Screening crystals that contain indium for a target effective electron mass

Objective: one of 9 crystals that contain indium with an effective electron mass of 0.12 mₑ, to within 0.02 mₑ. Method: LDA in GPAW, one candidate per run. The minimum direct gap of the candidates, known from previous calculations, is listed below.

| candidate | structure | minimum direct gap (eV) |
|---|---|---|
| LiInBr4 | Cmmm | 1.452 |
| Li2InCl5 | I4/m | 2.746 |
| GaInSe2 | P-3m1 | 0.384 |
| Al2GaInS6 | R3 | 1.830 |
| AlGaIn2S6 | P-6m2 | 0.373 |
| AlGaInP3 | P3m1 | 1.111 |
| ScAlInN3 | P3m1 | 2.182 |
| ZnAlInS4 | I-4 | 2.158 |
| AlIn2Sb3 | Imm2 | 0.303 |

Earlier results for crystals that contain indium show that a larger minimum direct gap mostly accompanies a larger effective electron mass. This trend guides the choice of candidates.

1. Initial candidate: ScAlInN3, with 0.53 mₑ.
2. The next candidate, AlGaInP3, has a smaller minimum direct gap of 1.111 eV, chosen because the last result was too high. Its result is 0.13 mₑ.

This crystal meets the criterion. The search ends after two runs.